The aim is to find, among 14 crystals that contain oxygen, a crystal whose volume per atom is 11.492 Å³ to within 0.200 Å³. Candidates are calculated one after another using r2SCAN in VASP. The candidates and their mean atomic mass, which is already known, are given below.

| candidate | mean atomic mass (u) |
|---|---|
| ZnSn2O3 (C2/m) | 58.5 |
| BaSrZr2O6 (Cmmm) | 50.3 |
| Mg2Co3O5 (Imm2) | 30.5 |
| BaNaHfBiO6 (P4_2/mmc) | 64.4 |
| SrRuO3 (Imma) | 47.3 |
| ZrHf3O8 (I-42m) | 62.9 |
| La2O3 (R-3c) | 65.2 |
| MgHg3O4 (Cmmm) | 86.3 |
| Tl3AsO3 (R3m) | 105.2 |
| Zr7N4O8 (P-1) | 43.3 |
| ScAuO2 (R-3m) | 68.5 |
| Sr2HfTiO6 (Pmm2) | 49.8 |
| Mg2ZnSnO4 (Cmmm) | 37.1 |
| Y3AlO6 (R3) | 39.0 |

Earlier results for crystals that contain oxygen show that those with a higher mean atomic mass mostly also have a larger volume per atom. This relation guides the choice of the next candidate. Calculation begins with Sr2HfTiO6, which gives 13.020 Å³. The result is too high, so a crystal with a lower mean atomic mass is taken next: Y3AlO6, with a mean atomic mass of 39.0 u. It gives 12.608 Å³. The value lies above the target. Moving to a lower mean atomic mass, the next choice is Mg2Co3O5 (mean atomic mass: 30.5 u), with the result 11.546 Å³. Since the value is sufficiently close to the target of 11.492 Å³, this is the crystal that was being looked for. The search required three runs.